The task is to find the pressure at which H12C22SN2O2 (P-1) has a band gap of 0.741 eV, to within 0.020 eV. The calculations use rev-vdW-DF2 in VASP. Before these calculations, the structures had been relaxed with another method, rVV10. Calculations are available only at the following settings: 0, 1, 2, 3 and 4 GPa.

A first calculation at 0 GPa yields 0.952 eV.

The search began at one boundary of the settings, where the value proved too high. Moving to the only side left, it tries 2 GPa and finds 0.732 eV.

The value is within the tolerance, which completes the search after two runs.